Among 11 crystals that contain indium, we look for a density of 5.100 g/cm³ with a tolerance of 0.200 g/cm³. The density of each candidate is calculated with SevenNet-0 in SevenNet, one at a time. The table below lists the mean atomic mass of each candidate, which is already known.

| candidate | mean atomic mass (u) |
|---|---|
| AlIn3C2O2 (P3m1) | 53.43 |
| In3Ag5O4 (Pm) | 78.98 |
| In5Ni4Cu (P4/m) | 87.24 |
| InBP2 (P-4m2) | 46.89 |
| In3As2N (P3m1) | 84.72 |
| GaInAsN (R3m) | 68.37 |
| MgIn2S4 (spinel) | 54.60 |
| YIn3O6 (Pm) | 52.94 |
| Al5InP6 (Cm) | 36.30 |
| InSbOF5 (C2/m) | 43.45 |
| In2CuAg5 (Pmm2) | 104.07 |

Among crystals that contain indium, a higher mean atomic mass mostly goes with a higher density, as earlier results show. We use this to choose among the candidates.

First, Al5InP6 is calculated. The result is a density of 2.784 g/cm³.

Too low. Following the rule of thumb, we pick GaInAsN, with a higher mean atomic mass of 68.37 u. The result is 5.758 g/cm³.

Linear estimate from the last two results: mean atomic mass about 61.27 u. The nearest remaining candidate, MgIn2S4 at 54.60 u, gives 3.940 g/cm³.

The search ends here without a match. From the results so far and the rule that guided the search, the wanted crystal should have a mean atomic mass between 54.60 u and 68.37 u. None of the untried candidates falls in that range. The closest result was that of GaInAsN, at 5.758 g/cm³.